Li2Ga (Cmcm): work function against thickness of a film with (010) faces

Aim: find the thickness of a film with (010) faces at which Li2Ga (Cmcm) has a work function of 3.371 eV, within 0.020 eV. Method: PBEsol+D3(BJ), run in GPAW 26.7.0. No setting other than 4.7, 9.4, 14 and 18.7 Å can be run.

Starting at 9.4 Å, the value comes out at 3.637 eV. That is too high, and one run does not show which way to go. A second run at 18.7 Å gives 3.683 eV. Further from the target than before. Reversing direction, the run at 4.7 Å gives 3.368 eV. That meets the target of 3.371 eV within the tolerance, so no further runs are needed.